Calculations with r2SCAN in VASP 6.6.1 were used to find the pressure giving La2ScAlO6 (P4/mmm) a lattice parameter a of 3.9171 Å, within 0.0020 Å. No runs were possible between or beyond the listed settings, which were 0, 2.5, 5 and 7.5 GPa.

The run at 0 GPa came first and gave 3.9495 Å. With the value so far too high, the search moved to the side indicated by the physics, because pressure usually shortens the lattice parameters. The run at 5 GPa gave 3.9159 Å. The result fell within the tolerance, and no further runs were needed. By interpolation, 3.9171 Å itself corresponded to about 4.82 GPa.